We look for a crystal among 12 crystals that contain iridium whose Fermi velocity is 4.8 ×10⁵ m/s, to within 0.1 ×10⁵ m/s. Each candidate is calculated separately with TPSS, using VASP.

For each candidate, the mean nearest-neighbour distance is known from previous calculations, as listed here.

| candidate | structure | mean nearest-neighbour distance (Å) |
|---|---|---|
| TiVIrMo | F-43m | 2.655 |
| CuIr | Cmmm | 2.579 |
| InIrP | half-Heusler | 2.638 |
| CoNiIrMo | Pmmm | 2.580 |
| TiTaIrMo | F-43m | 2.731 |
| TaCo2Ir | P4/mmm | 2.626 |
| RbIrS2 | R-3m | 2.592 |
| CoNiIrW | Pmmm | 2.579 |
| CsIrS2 | R-3m | 2.624 |
| NbCoNiIr | Pmmm | 2.627 |
| InIrAs | half-Heusler | 2.689 |
| CoIrSi2 | P4/mmm | 2.442 |

To guide the choice, we rely on a trend seen in earlier results for crystals that contain iridium: where the mean nearest-neighbour distance is larger, the Fermi velocity is mostly higher as well. We start with CoIrSi2 and obtain a Fermi velocity of 3.3 ×10⁵ m/s. We are below the target and go to a larger mean nearest-neighbour distance: the calculation for CuIr, with a mean nearest-neighbour distance of 2.579 Å, yields 4.2 ×10⁵ m/s. A straight line through the last two results puts the target at a mean nearest-neighbour distance of about 2.670 Å. Of the remaining candidates, TiVIrMo (2.655 Å) comes nearest. It gives 3.2 ×10⁵ m/s. Against expectation, the value for TiVIrMo moved away from the target. We keep in mind that the mean nearest-neighbour distance is only a rough guide and carry on. We are below the target and go to a larger mean nearest-neighbour distance: the calculation for TiTaIrMo, with a mean nearest-neighbour distance of 2.731 Å, yields 4.8 ×10⁵ m/s. That meets the target of 4.8 ×10⁵ m/s, so the search stops with this crystal.